Pressure as a means of setting the minimum optical phonon frequency of CoSe (NiAs type)

At what pressure does the minimum optical phonon frequency of CoSe (NiAs type) reach 103.5 cm⁻¹, within 0.7 cm⁻¹? We answer this with PBEsol calculations in VASP 6.6.1. Runs are limited to 0, 1.5, 3 and 6 GPa, and no intermediate settings are available.

We begin at 0 GPa, which gives 100.2 cm⁻¹. A value that is too low at the outermost setting leaves only one direction for the search. The next run therefore used 3 GPa, and the value obtained was 107.5 cm⁻¹. The last two results define a straight line that meets the target at about 1.4 GPa. At 1.5 GPa, the nearest setting available, the value is 103.9 cm⁻¹. This agrees with the target of 103.5 cm⁻¹ within the tolerance, and the search ends after three runs.